# Looking through crystals that contain vanadium for a set value of formation energy

The question: which of 10 crystals that contain vanadium has a formation energy of −0.757 eV/atom, within 0.030 eV/atom? We calculate the formation energy with MACE-MPA-0 in MACE, one candidate at a time.

For reference, these are the volumes per atom of the candidates from earlier calculations.

```
candidate      structure  volume per atom (Å³)
V5Ni4Pt4Ge3           Pm                  13.6
V2SiS2N2           P-6m2                  11.7
HfVAlC              P3m1                  14.4
Hf2VRu            P4/mmm                  17.6
Ta4VCr2N7           C2/m                   9.9
TaV2         cubic Laves                  15.1
Ta4NbVC2N4          P3m1                  10.7
VMn3          Cu3Au type                  11.5
HfV3N4            I4/mmm                   9.5
VW2Si6              C2/m                  13.3
```

The choice is guided by earlier results for crystals that contain vanadium, in which those with a larger volume per atom mostly have a higher formation energy. Our first calculation, for VW2Si6, gives −0.396 eV/atom. Since the result is above the target, we pick Ta4NbVC2N4, with a smaller volume per atom of 10.7 Å³. Result: −0.748 eV/atom. This crystal meets the target, and we stop after two runs.